This search goes through 13 crystals that contain niobium to find a density of states near the Fermi level of 0.671 states/eV per atom, within 0.040 states/eV per atom. We calculate the density of states near the Fermi level with WC in GPAW 26.7.0 for one crystal at a time. PBE provides the relaxed crystal structures that these calculations start from. The table below lists the mean atomic mass of each candidate, which is already known:

| candidate | mean atomic mass (u) |
|---|---|
| TaNbS5 (Pm) | 62 |
| Nb2Mo2CN3 (P2/m) | 54 |
| NbW (Cmme) | 138 |
| NbMoN2 (P-6m2) | 54 |
| Nb6SnPb (Pm-3) | 110 |
| Ta3Nb3Pb2 (R32) | 154 |
| HfTaNb2Si4 (Pmmm) | 82 |
| NbSeO (Cmmm) | 63 |
| Nb2CN (P3m1) | 53 |
| NbTeO (Cmmm) | 79 |
| TaNbAl6 (C2/m) | 54 |
| NbSiC2 (P6_3mc) | 36 |
| Nb3Ge (Pm-3n) | 88 |

Earlier results for crystals that contain niobium guide the search. In these crystals, the density of states near the Fermi level is mostly higher when the mean atomic mass is higher.

Starting with Nb3Ge, we find a density of states near the Fermi level of 1.373 states/eV per atom. The result lies above the target. We therefore turn to Nb2CN, whose mean atomic mass of 53 u is lower, and obtain 0.703 states/eV per atom. This crystal is therefore the one the search looks for.